Dependence of the lattice parameter b of NbBiO4 (Cmmm) on pressure

The aim is to find the pressure at which NbBiO4 (Cmmm) has a lattice parameter b of 7.183 Å within 0.010 Å, using MACE-MPA-0+D3(BJ) calculations in MACE. Runs are available only at 0, 4, 8, 12 and 16 GPa.

The first run, at 4 GPa, gives 7.249 Å.

The result so far is too high. Since pressure usually shortens the lattice parameters, the next run uses 12 GPa, which gives 7.116 Å.

A linear estimate from the last two runs puts the target near 8.0 GPa. The closest setting available is 8 GPa, and it yields 7.179 Å.

This meets the target of 7.183 Å within the allowed deviation. No further runs are needed.